## Matching a wanted ionisation energy within films that contain magnesium: a computational search

We search 8 films that contain magnesium for one with an ionisation energy of 8.138 eV (to within 0.200 eV), calculating candidates one by one with PBE in CP2K 2026.2.

For each candidate, the band gap is already known from earlier calculations:

```
candidate       crystal structure                     film  band gap (eV)
MgF2(001)                  rutile                    9.3 Å            6.1
MgZn2O3(010)                 Imm2                   14.7 Å            1.5
Mg2Si(110)                      –  11 Å, Mg at the surface            0.3
Mg6SiGe2(100)                Immm                    4.5 Å            0.4
MgHf2O5(001)                 Cmcm                   10.5 Å            3.7
MgTa2O6(100)             P4_2/mnm                    4.8 Å            3.4
Mg3SeO2(11-20)              P-3m1                    6.6 Å            0.6
Mg2As2O7(110)                C2/m                   15.5 Å            2.9
```

Among films that contain magnesium, a larger band gap has mostly gone with a higher ionisation energy in earlier results. We use this to pick candidates.

The first result, for MgHf2O5(001), is 5.507 eV.

The result is below the target. Next is MgF2(001), with a larger band gap of 6.1 eV, giving 7.965 eV.

With this result the crystal meets the target of 8.138 eV, and we stop after two runs.